# Crystals that contain tungsten: picking a crystal by its density of states near the Fermi level

The task is to find, among 9 crystals that contain tungsten, one with a density of states near the Fermi level of 0.35 states/eV per atom, to within 0.03 states/eV per atom. Each candidate needs its own PBE calculation in GPAW 26.7.0. You start from structures that were already relaxed with r2SCAN.

The table below lists the mean atomic mass of every candidate, which is already known.

| candidate | structure | mean atomic mass (u) |
|---|---|---|
| PtRhW6 | P4/mmm | 175.1 |
| NbVW2Si5 | Cm | 72.4 |
| VWSi4 | Cmmm | 57.9 |
| TaWSi4 | Cmmm | 79.5 |
| NbWSi4 | Cmmm | 64.8 |
| AlWN2 | P3m1 | 59.7 |
| WMoSiC | Pmm2 | 80.0 |
| TiW | R3 | 115.9 |
| TiCuRhW | P4mm | 99.5 |

For crystals that contain tungsten, previous calculations show that mean atomic mass and density of states near the Fermi level mostly rise together. A higher mean atomic mass thus points to a higher density of states near the Fermi level, and we choose accordingly.

1. You start with PtRhW6, which gives 0.89 states/eV per atom.
2. The value is too high. Next is TiCuRhW, whose mean atomic mass of 99.5 u is lower, and the result is 0.76 states/eV per atom.
3. To bring the value down, you take VWSi4, with a lower mean atomic mass (57.9 u), and obtain 0.33 states/eV per atom.

That matches the target of 0.35 states/eV per atom, and the search ends after three runs.